Searching crystals that contain copper for a target density

We want to find, among 9 crystals that contain copper, one with a density of 3.836 g/cm³, give or take 0.100 g/cm³. Candidates are calculated one after another with PBE in CP2K 2026.2. The table below gives the mean atomic mass of each candidate, which is already known.

| candidate | mean atomic mass (u) |
|---|---|
| Cs2AlCuBr6 (P4/mmm) | 84 |
| CuAg3O2 (R-3m) | 70 |
| NiCuSn2 (P-6m2) | 90 |
| AlCu2Ag (F-43m) | 65 |
| ScInCu2O4 (P-3m1) | 44 |
| CuRhO2 (R-3m) | 50 |
| CuClF (half-Heusler) | 39 |
| NaCuO (P4/mmm) | 34 |
| NiCu2Hg (P4/mmm) | 97 |

The choice is guided by earlier results for crystals that contain copper, in which candidates with a higher mean atomic mass mostly have a higher density.

1. We start with AlCu2Ag, which gives 7.619 g/cm³.
2. The result is too high. Choosing a lower mean atomic mass, we take CuClF, whose mean atomic mass is 39 u, and get 4.353 g/cm³.
3. From a straight line through the last two results, the mean atomic mass we want is about 35 u. The nearest remaining candidate is NaCuO (34 u), giving 3.812 g/cm³.

This is the crystal we were looking for, so the search ends here.